Target lattice parameter c for ZrTiSi2 (Pmn2_1): search over the share of Si replaced by Ge

For ZrTiSi2 (Pmn2_1), the share of Si replaced by Ge is to be found at which the lattice parameter c comes to 5.1040 Å, with a tolerance of 0.0010 Å. The runs are done with LDA in CP2K 2026.2. Runs can be performed at the following settings only: 0, 6.25, 12.5 and 25 %.

A starting run at 0 % yields 5.1010 Å. Too low a value was returned by the first run, made at an extreme setting. This left settings on a single side, of which 12.5 % was taken next. It gave 5.1118 Å. The last two runs are joined by a straight line, which meets the target at about 3.5 %. The nearest setting, 6.25 %, gives 5.1080 Å. Between the neighbouring settings 0 % and 6.25 % the target of 5.1040 Å is crossed, yet neither result falls within the tolerance. The best result, 5.1010 Å, was obtained at 0 %. If a straight line is drawn between the two results, 5.1040 Å is reached at about 2.7 %.